### Searching films with (11-20) faces that contain arsenic for a wanted electron affinity

The question was which of these 11 films with (11-20) faces that contain arsenic has an electron affinity of 4.299 eV, give or take 0.040 eV. I ran the candidates one by one with LDA in VASP. The structures were relaxed first, with r2SCAN. These calculations used them as they were. Here is the band gap of each candidate from earlier calculations.

```
candidate           crystal structure   film  band gap (eV)
Al3InBAs5(11-20)                  R3m  3.9 Å           1.47
Ga2SbAs(11-20)                   P3m1  8.3 Å           1.00
CdSnAs2(11-20)                   R-3m  4.0 Å           1.17
In3AsPN(11-20)                   P3m1  7.9 Å           0.58
AlGaSbAs(11-20)                  P3m1  8.4 Å           1.02
CuGeAsSe(11-20)                   R3m  7.9 Å           0.27
AlGa4As5(11-20)                   R3m  8.1 Å           0.96
AlGa2Sb2As(11-20)                P3m1  8.5 Å           0.74
Al2GaAs3(11-20)                  P3m1  6.0 Å           0.32
Al2GaIn2As5(11-20)                R3m  8.3 Å           1.11
Al3BiSbAs(11-20)                 P3m1  4.3 Å           1.49
```

I chose by band gap. In earlier results for films with (11-20) faces that contain arsenic, crystals with a larger band gap mostly have a smaller electron affinity.

Al2GaIn2As5(11-20) came first, with a result of 4.211 eV. That is too low, so I picked a crystal with a smaller band gap: AlGaSbAs(11-20), at 1.02 eV. It gave 4.222 eV. A linear estimate from the last two results points to a band gap near 0.39 eV. The closest remaining candidate is Al2GaAs3(11-20) (0.32 eV). The result was 5.155 eV. A straight line through the two latest results hits the target at a band gap of about 0.96 eV. The best match left is AlGa4As5(11-20), at 0.96 eV, and it gave 4.279 eV. This one fits, so I stopped here.